## The biaxial strain in the (001) plane that gives Be12Co (I4/mmm) a chosen mean nearest-neighbour distance

The aim is to find the biaxial strain in the (001) plane at which the mean nearest-neighbour distance of Be12Co (I4/mmm) reaches 2.096 Å, within 0.001 Å. Calculations with WC in SIESTA answer this. Only the settings -1.5, -1, -0.5 and 0 % were available for the runs.

At -1 %, the calculation yields 2.093 Å.

The result so far is too low. It is known that stretching a crystal usually moves its atoms apart. The next run therefore uses -0.5 %. It gives 2.098 Å. The settings -1 % and -0.5 % are neighbours, and their results bracket the target of 2.096 Å. Both results miss the tolerance. The closest result, 2.098 Å, comes from -0.5 %. Interpolating linearly between the two gives an estimate of about -0.70 %.